The aim is to find the strain along [0001] under uniaxial stress at which the band gap of GaAl3N4 (P3m1) reaches 3.871 eV, within 0.020 eV. This is determined by a series of r2SCAN calculations in VASP. Calculations are available only at the following settings: -0.8, 0, +0.8 and +1.6 %.

The search begins at 0 %, where the result is 3.900 eV.

The result lies above the target. To establish which way to proceed, the calculation is repeated at -0.8 %, with the result 3.980 eV.

The direction of the last step was wrong. On the other side, at +0.8 %, the calculation gives 3.821 eV.

The search ends without a setting that satisfies the tolerance. Between the neighbouring settings 0 % and +0.8 % the result passes the target of 3.871 eV, but neither is close enough. The best available is 0 %, at 3.900 eV. Linear interpolation places the target at about +0.29 %.